Tuning the mean nearest-neighbour distance of BaGaCuP2 (I-4m2) by shear strain between [100] and [001]

At which shear strain between [100] and [001] does the mean nearest-neighbour distance of BaGaCuP2 (I-4m2) come to 2.630 Å, to within 0.001 Å? This question is addressed through PBE calculations carried out in VASP. Only the settings 0, +1.12, +2.25 and +3.38 % are open to calculation in the present work.

The initial run was made at 0 % and produced 2.643 Å. The first run used the setting at one end of the range, and its value came out too high. That leaves only the settings on one side, so +2.25 % is tried next. It gives 2.625 Å. On a straight-line estimate through the last two results, the target lies at about +1.6 %. The next run was therefore made at +1.12 %, the nearest possible setting, and gave 2.630 Å. This lies within the tolerance of the target, and the search is concluded after three runs.

A summary of every run described above follows, listed in the order in which the runs were completed.

| strain (%) | mean nearest-neighbour distance (Å) |
|---|---|
| 0 | 2.643 |
| 2.25 | 2.625 |
| 1.12 | 2.630 |